The aim is the strain along [100] under uniaxial stress at which Sc2AlIn3N6 (Pm) has an effective electron mass of 0.361 mₑ, within 0.009 mₑ. Runs with PBEsol in VASP 6.6.1 are used to find it. The available settings are limited to -2, -1, 0, +1 and +2 %.

At 0 %, the first result is 0.418 mₑ. This is too high, and one run does not show which way to go. A second run at -1 % gives 0.457 mₑ. A straight line through the last two runs reaches the target at about +1.5 %. The nearest available setting, +1 %, gives 0.365 mₑ. This is within the tolerance. The search ends after three runs.